This search seeks the thickness of a film with (11-20) faces for which the ionisation energy of ZnSiN2 (P3m1) equals 5.36 eV within 0.02 eV. All runs are PBE calculations in SIESTA 5.4.2. Only the settings 4.6, 6.1, 7.7 and 9.2 Å are available for calculation.

The first run, at 4.6 Å, gives 5.57 eV.

A value that is too high at the end of the range leaves only one direction open. This was the case for the first run. The next run used 6.1 Å. The calculation gave 5.36 eV.

This result matches the target of 5.36 eV within the tolerance. The search ends here, after two runs.